Which of 15 crystals of space group P3m1 has a minimum direct gap of 3.567 eV, within 0.100 eV? The minimum direct gap is calculated with PBEsol in GPAW, one candidate at a time.

For each candidate, the mean nearest-neighbour distance is known from earlier calculations. The table shows these values.

```
candidate	mean nearest-neighbour distance (Å)
LaAlO3	2.05
MgBeHg2Te4	2.67
Mg2AsI	2.69
Zn3Te2S	2.47
Pb3TeSeS	3.03
LuCuS2	2.37
Mg2Zn3HgS6	2.37
LiGaS2	2.26
ZnPbS2	2.44
Ti3GeO8	1.78
Zn2HgSeS2	2.39
MgZnCdSe3	2.51
GaAl3N4	1.91
Cu4BrCl3	2.31
ZnSnSe2	2.54
```

Among crystals of space group P3m1, those with a larger mean nearest-neighbour distance mostly have a smaller minimum direct gap. We use this trend to choose the next candidate.

Pb3TeSeS is calculated first and gives 0.295 eV. Too low. Next comes LaAlO3, whose mean nearest-neighbour distance is smaller at 2.05 Å. Its result is 2.612 eV. The value falls short. A smaller mean nearest-neighbour distance should help, so Ti3GeO8 (1.78 Å) is next. It gives 3.544 eV. This is within the tolerance. The search is complete.